The search looks for the biaxial strain in the (0001) plane that brings the mean nearest-neighbour distance of TaBiSe4 (P-6m2) to 2.7451 Å within 0.0007 Å, using PBE+D3(BJ) calculations in GPAW. Only the settings -1.5, -0.75, 0, +0.75 and +1.5 % are available for runs.

At 0 %, the first calculation gives 2.7513 Å.

The value is too high, and stretching a crystal usually moves its atoms apart. The next setting is therefore -0.75 %, with a result of 2.7477 Å.

The linear estimate from the last two runs is about -1.29 %. The next run uses the nearest available setting, -1.5 %, and gives 2.7452 Å.

The tolerance is met, which completes the search after three runs.

Each run from this workflow appears below, in the sequence in which it was made.

```
strain (%),mean nearest-neighbour distance (Å)
0,2.7513
-0.75,2.7477
-1.5,2.7452
```